Goal: among 14 crystals of space group P6_3/mmc, find one whose Young's modulus is 55.28 GPa within 8.00 GPa. Method: MACE-MPA-0 calculations in MACE 0.3.16, one candidate after another. From earlier calculations, the volume per atom of every candidate is already known:

```
candidate  volume per atom (Å³)
Hf2RuC                     15.2
Zr2RuC                     15.7
LaLuO3                     16.2
Si                         20.5
LaZnPd2                    20.9
Ti3AlC2                    12.7
Ca3BAsO3                   16.8
Na2InSn                    29.5
VB2                         8.4
Ti2In                      18.5
Cr2AlSi                    12.4
Ti2RuC                     12.7
WAs2                       18.9
LaZnRu2                    18.5
```

For crystals of space group P6_3/mmc, earlier results give a useful rule: when the volume per atom is larger, the Young's modulus is mostly lower. The choice below follows this rule. Starting with Ca3BAsO3, we obtain 97.36 GPa. The result is above the target. The next choice is a crystal with a larger volume per atom: WAs2, at 18.9 Å³. It gives 93.05 GPa. Too high. Following the rule of thumb, we pick LaZnPd2, with a larger volume per atom of 20.9 Å³. The result is 76.90 GPa. To lower the result, we choose a larger volume per atom. The candidate Na2InSn (29.5 Å³) gives 10.95 GPa. The search ends here without a match. From the results so far and the rule that guided the search, the wanted crystal should have a volume per atom between 20.9 Å³ and 29.5 Å³. None of the untried candidates falls in that range. The closest result was that of LaZnPd2, at 76.90 GPa.